**The density of Cs6Cl4O (R-3c) as a function of share of Cl replaced by Br**

The task is to find the share of Cl replaced by Br at which Cs6Cl4O (R-3c) has a density of 3.934 g/cm³, to within 0.010 g/cm³. Calculations with r2SCAN, run in the unnamed plane-wave code, are used for this. The admissible settings are 0, 25, 62.5, 75 and 100 %, and no values between them are computed.

Starting at 75 %, the calculation gives 3.861 g/cm³. The result falls short of the target, but from one run alone the direction of change is unknown. A second run at 62.5 % gives 3.849 g/cm³. The last step went the wrong way. The next run is therefore on the other side, at 100 %, and gives 3.933 g/cm³. The target is reached within the tolerance after three runs, and the search ends here.

For reference, the runs described so far are listed below in chronological order.

| share replaced (%) | density (g/cm³) |
|---|---|
| 75 | 3.861 |
| 62.5 | 3.849 |
| 100 | 3.933 |